**Searching crystals that contain barium for a target effective hole mass**

Which of 12 crystals that contain barium has an effective hole mass of 0.418 mₑ, within 0.050 mₑ? Candidates were calculated one after another with PBEsol in GPAW 26.7.0. For the geometries, we relied on an earlier relaxation with PBE. As a starting point, the following table gives the band gap of each candidate from earlier calculations.

| candidate | band gap (eV) |
|---|---|
| BaSrMg4Bi4 (P-3m1) | 0.42 |
| Ba2TeO (R-3m) | 0.93 |
| Ba2NaLiAs2 (P-62m) | 0.63 |
| BaSnO2 (R3m) | 1.74 |
| Ba2Ta2O7 (Fd-3m) | 0.93 |
| BaCaYAsO6 (F-43m) | 3.35 |
| Ba2NaLiBi2 (P-62m) | 0.39 |
| Ba2NaLiSb2 (P-62m) | 0.70 |
| Ba3ZrSn2O9 (P4/mmm) | 1.18 |
| BaBeS4 (P2_1/c) | 0.73 |
| BaCd2P2 (P-3m1) | 0.60 |
| BaTiAl2O6 (P4/mmm) | 0.39 |

Guided by earlier results for crystals that contain barium, candidates were chosen on the basis that a larger band gap mostly goes with a larger effective hole mass among them.

With Ba2Ta2O7 as the first candidate, the effective hole mass is 0.981 mₑ. Being too high, the value calls for a smaller band gap. For Ba2NaLiBi2, with 0.39 eV, the result is 0.134 mₑ. From the last two results, a straight line meets the target at a band gap of roughly 0.57 eV. Among those left, BaCd2P2 is nearest with 0.60 eV, and its result is 0.143 mₑ. Next, BaBeS4 was chosen for its larger band gap of 0.73 eV, since the previous value was too low. It yields 0.414 mₑ. Accordingly, this is the crystal being sought, found after four runs.